**Li12Au4SO11 (Amm2): the strain along [010] under uniaxial stress for a given minimum direct gap**

This search looks for the strain along [010] under uniaxial stress that gives Li12Au4SO11 (Amm2) a minimum direct gap of 1.931 eV ± 0.007 eV. The runs are made with r2SCAN in the unnamed code. The structures were not relaxed with the method used here. They were relaxed with PBEsol first. Results can be obtained at -0.75, 0, +0.75 and +1.5 % only.

A first calculation at 0 % yields 1.977 eV. This is above the target. To learn which way to go, a second run is made at +1.5 %. It gives 1.889 eV. The linear estimate from the last two runs is about +0.78 %. The next run uses the nearest available setting, +0.75 %, and gives 1.933 eV. This is within the tolerance. The search ends.